Which strain along [1-100] under uniaxial stress puts the volume per atom of Cu3Sn (P6_3/mmc) at 13.959 Å³, within 0.008 Å³? Calculations with PBEsol in the unnamed plane-wave code settle it. Runs are only available at -1.5, 0, +1.5 and +3 %.

The first run, at 0 %, gives 13.850 Å³. The value is too low, and since stretching a crystal usually gives it more volume, the next run uses +1.5 %. It gives 13.891 Å³. Drawing a straight line through the last two results gives about +4.0 %. At +3 %, the closest setting, the result is 13.964 Å³. Close enough to 13.959 Å³, so that ends the search after three runs.